## A target surface energy among films that contain sulfur

Let's search 10 films that contain sulfur for one whose surface energy comes to 0.871 J/m², within 0.010 J/m², calculating one candidate at a time with Stillinger-Weber in LAMMPS 22 Jul 2025.

Earlier calculations have the mean nearest-neighbour distance for all the candidates, listed below.

| candidate | crystal structure | film | mean nearest-neighbour distance (Å) |
|---|---|---|---|
| CdZnS2(11-20) | P3m1 | 9.8 Å | 2.40 |
| Zn4Se3S(11-20) | R3m | 9.8 Å | 2.41 |
| ZnCdHgS3(11-20) | P3m1 | 8.2 Å | 2.43 |
| Zn4TeSeS2(010) | Cm | 10.1 Å | 2.41 |
| Cd5Se2S3(100) | I-4m2 | 8.4 Å | 2.55 |
| Cd4Te2SeS(010) | Cm | 11.0 Å | 2.62 |
| Cd2TeS(11-20) | R3m | 8.9 Å | 2.60 |
| ZnHgS2(11-20) | R3m | 8.1 Å | 2.39 |
| ZnHgTeS(11-20) | R3m | 8.6 Å | 2.47 |
| Cd4HgSe4S(11-20) | R3m | 8.6 Å | 2.59 |

Because earlier results for films that contain sulfur show a larger mean nearest-neighbour distance mostly paired with a lower surface energy, the mean nearest-neighbour distance guides which candidate to try. We start with ZnHgTeS(11-20), whose surface energy comes out as 0.683 J/m². This undershoots. The search turns to ZnHgS2(11-20), whose mean nearest-neighbour distance is smaller at 2.39 Å. The result is 0.869 J/m². So the search is over, since this crystal is the one being looked for.